The aim of this part of the work was to locate the pressure for which the minimum direct gap of BiFeO3 (R3c) equals 1.79 eV within a tolerance of 0.01 eV. The calculations were carried out with SCAN in VASP 6.6.1. The geometries underlying these results were relaxed with r2SCAN in a preceding step. Since runs are possible only at 0, 2, 4 and 8 GPa, the answer is restricted to these values.

The first calculation, at 8 GPa, gives 1.72 eV.

With the first run at the edge of the range giving too low a value, the search could continue in one direction only, and the run at 4 GPa then gave 1.79 eV. This is close enough to the target of 1.79 eV to fall within the tolerance, which ended the search.